### Finding the share of Se replaced by Te at which GeSe (single layer) reaches a set ionisation energy

Problem: at which share of Se replaced by Te does the ionisation energy of GeSe (single layer) reach 4.57 eV, within 0.02 eV? Calculations with HSE06 in VASP answer this. All structures come from an earlier relaxation with PBE, a different method. At settings other than 0, 25, 50, 75 and 100 %, no runs are possible.

At 100 %, the first run gives 4.39 eV. Result of the first run: too low, at an extreme setting. That leaves the settings on one side only. Next: 50 %, which gives 4.52 eV.

A straight line through the last two runs reaches the target at about 31 %. The nearest available setting is 25 %, which gives 4.57 eV. Here the result meets the target of 4.57 eV within the tolerance, and the search is finished.